The question is at which share of Zn replaced by Hg the effective electron mass of ZnS (wurtzite) reaches 0.20 mₑ, within 0.01 mₑ. Calculations with r2SCAN in VASP answer it. No runs can be made at settings other than 0, 25, 50 and 75 %.

The first setting is 25 %. It yields 0.17 mₑ. This is below the target. A second point is needed to see the trend. It is taken at 50 % and gives 0.11 mₑ. The target lies the other way. The run at 0 % gives 0.20 mₑ. This value is within the tolerance around the target of 0.20 mₑ. The search is complete after three runs.